Using PBE in GPAW 26.7.0, the minimum direct gap is calculated for candidates from a set of 8 crystals of space group R3m that contain chlorine, one after another, until one reaches 2.3 eV within 0.2 eV.

The table below lists the formation energy of each candidate, taken from earlier calculations.

| candidate | formation energy (eV/atom) |
|---|---|
| Cs2PtI3Cl3 | −1.13 |
| AlAuAsCl | −0.42 |
| NaHClF | −1.71 |
| CsLiBrCl | −1.72 |
| Cs2GaTlCl3F3 | −1.75 |
| Sr2ClF3 | −3.53 |
| Mg2PCl | −0.88 |
| GaAgSbCl | −0.33 |

For crystals of space group R3m that contain chlorine, earlier results show a general trend: where the formation energy is higher, the minimum direct gap is mostly smaller. This trend guides the choice.

Starting with Mg2PCl, the search obtains a minimum direct gap of 0.3 eV.

Because the last result is too low, the search moves to a crystal with a lower formation energy, namely Cs2GaTlCl3F3 (−1.75 eV/atom). The result is 1.8 eV.

The result lies below the target, so the search turns to Sr2ClF3, whose formation energy of −3.53 eV/atom is lower. Its calculated value is 5.8 eV.

The search ended without a match. Judging from the results so far and the rule that guided the search, the sought crystal should have a formation energy between −3.53 eV/atom and −1.75 eV/atom, but none of the untried candidates falls in that range. The closest result, 1.8 eV, belonged to Cs2GaTlCl3F3.